This search looks for the share of Al replaced by Ga that brings the static permittivity of AlP (zinc blende) to 11.29. A deviation of up to 0.10 is accepted. All runs use PBE in VASP. The set of possible settings was limited to 0, 25, 50, 75 and 100 %.

The starting point is 75 %. It gives 12.24. This is too high. One run does not show which direction to go, so a second run is made at 25 %. It gives 11.04. The results at 25 % and 75 % bracket the target. So 50 %, which lies in between, is tried next. The result is 11.63. Neither 25 % nor 50 % gives a result within the tolerance. Their results lie on opposite sides of the target of 11.29. The closest value is 11.04, from 25 %. Linear interpolation between them gives approximately 36 %.